**Finding the shear strain between [1-100] and [11-20] that gives B4PN3 (R-3m) a target minimum direct gap**

The search looks for the shear strain between [1-100] and [11-20] that brings the minimum direct gap of B4PN3 (R-3m) to 3.130 eV within 0.006 eV, using r2SCAN+D3(BJ) calculations in VASP 6.6.1. Only the settings 0, +1.5, +3 and +4.5 % are available for runs.

The first run, at +1.5 %, gives 3.170 eV. The result lies above the target, and a single run gives no direction. The run at 0 % gives 3.213 eV.

Drawing a straight line through the last two runs puts the target at about +2.9 %. The run at +3 %, nearest to it, gives 3.132 eV. The target is met at +3 %, with 3.132 eV.